This section seeks the biaxial strain in the (001) plane at which BaHf2PbO6 (P4/mmm) attains a volume per atom of 14.331 Å³, to within 0.020 Å³, using r2SCAN+SOC as implemented in the unnamed code. Calculations are available only at -2.4, -1.6, -0.8 and 0 %, so the answer can be given only in terms of these settings.

The search begins at -2.4 %, where the calculation yields 13.841 Å³. It is established that stretching a crystal usually gives it more volume. As the value found up to this point is too low, the search continued at -1.6 %, where the calculation gave 14.001 Å³. A straight line through the last two runs reaches the target at about +0.05 %. The nearest available setting is 0 %, which gives 14.329 Å³. This lies within the tolerance of the target, and the search therefore ends here.